Control of the volume per atom of SrLaGaO4 (I4mm) by strain along [110] under uniaxial stress

At which strain along [110] under uniaxial stress does the volume per atom of SrLaGaO4 (I4mm) reach 13.280 Å³, within 0.009 Å³? We answer this with PBEsol calculations in VASP 6.6.1. Calculations are available only at -1, 0, +1 and +2 %.

A first calculation at -1 % yields 13.102 Å³. With the value too low, the next step follows from physics: stretching a crystal usually gives it more volume. Hence +1 %, giving 13.222 Å³. A linear estimate from the last two runs points to about +2.0 %. We run the nearest setting, +2 %, and obtain 13.285 Å³. With this result within tolerance, the search for 13.280 Å³ ends.